Density of states near the Fermi level of Ca2LaPC (P4mm) as a function of pressure

Sought here is the pressure at which Ca2LaPC (P4mm) attains a density of states near the Fermi level of 0.300 states/eV per atom, within 0.006 states/eV per atom, as calculated with LDA in PySCF 2.15.1. Structural relaxation preceded the calculations and was done with r2SCAN. Only the following settings are available for the runs: 0, 2, 4 and 6 GPa.

The search begins at 0 GPa, which gives 0.093 states/eV per atom. Because the opening run already used the outermost setting and came out too low, the search could move in one direction only. The next run used 4 GPa, with the result 0.282 states/eV per atom. Still short of the target after a step in the right direction, the search moves on to 6 GPa, which gives 0.313 states/eV per atom. Neither 4 GPa nor 6 GPa comes within the tolerance, although their results enclose 0.300 states/eV per atom and no setting lies between them. Of the two, 6 GPa is closer, with 0.313 states/eV per atom. Interpolating linearly gives about 5.2 GPa as the point where 0.300 states/eV per atom would be reached.